Finding the share of Ga replaced by In that gives AlGa5N6 (P31m) a chosen band gap

The goal is the share of Ga replaced by In at which AlGa5N6 (P31m) has a band gap of 0.98 eV, to within 0.10 eV. Each run uses PBEsol in VASP. Only 0, 20, 60, 80 and 100 % are open to calculation.

The first setting tried is 0 %. It yields 2.26 eV. The value from the first run is too high. That run used an extreme setting, so every remaining setting lies on one side. We try 60 % next and get 0.95 eV. Close enough to the target of 0.98 eV. The search ends after two runs. Between the runs, interpolation gives about 58.6 % for exactly 0.98 eV.